The search covers 12 crystals of space group R3m. Goal: a mean nearest-neighbour distance of 2.432 Å, within 0.020 Å. Each candidate is run separately with MACE-MPA-0 in MACE 0.3.16. For all candidates, the mean atomic mass is available beforehand:

| candidate | mean atomic mass (u) |
|---|---|
| SrTiO2 | 41.87 |
| Zn3Cu2O5 | 40.32 |
| LiAgO | 43.60 |
| Ti4NiPt3Ge4 | 93.83 |
| TaVSiC | 68.00 |
| In4AsP2N | 76.27 |
| ZnCdSe2 | 83.93 |
| PbZrO3 | 69.28 |
| Ga4BSb2As3 | 75.80 |
| TiSnPb2O6 | 67.70 |
| HfV4CN4 | 45.03 |
| InBAsP | 57.88 |

Earlier results for crystals of space group R3m show that a higher mean atomic mass mostly goes with a larger mean nearest-neighbour distance. This guides the choice.

A first run on Ti4NiPt3Ge4 returns a mean nearest-neighbour distance of 2.526 Å. Too high. A crystal with a lower mean atomic mass comes next: In4AsP2N, at 76.27 u. It gives 2.440 Å. Done in two runs: this crystal is the one that was looked for.